Calculations with HSE06@PBE in GPAW are used to find the pressure at which the band gap of Ba4NbInO8 (C2/m) comes to 4.268 eV, allowing a deviation of 0.020 eV. The crystal structures had previously been relaxed with r2SCAN, and these calculations were made on the relaxed structures. It should be understood that results can be obtained solely at 0, 3, 6 and 12 GPa.

The search begins at 0 GPa, where the value obtained is 4.304 eV. A value that is too high at the extreme setting used first confines the search to one side. Accordingly, the next run is made at 6 GPa and gives 4.153 eV. The runs at 0 GPa and 6 GPa enclose the target. At 3 GPa, lying between these settings, the value is 4.221 eV. Although the target of 4.268 eV is enclosed by the results for 0 GPa and 3 GPa, two neighbouring settings, both miss the tolerance. The best available setting is therefore 0 GPa, with 4.304 eV. By linear interpolation, the target would be reached at about 1.3 GPa.